Control of in-plane stress in ZrNiGe2 (Pmn2_1) by biaxial strain in the (010) plane

This study identifies, by calculation, the biaxial strain in the (010) plane required for the in-plane stress of ZrNiGe2 (Pmn2_1) to equal 1.683 GPa within 0.300 GPa. All runs use MACE-MPA-0 as implemented in MACE. No settings other than -2, -1, +1 and +2 % were included in the calculations.

At -1 %, the first run returns -1.600 GPa.

The present value is too low. Because more stretching needs more tensile stress, the appropriate next setting is +2 %, and this yields 2.933 GPa.

The last two runs, joined by a straight line, indicate a setting of about +1.2 %. The nearest available choice is +1 %, returning 1.506 GPa.

The result agrees with 1.683 GPa to within the tolerance, so the search ends here, after three runs in total.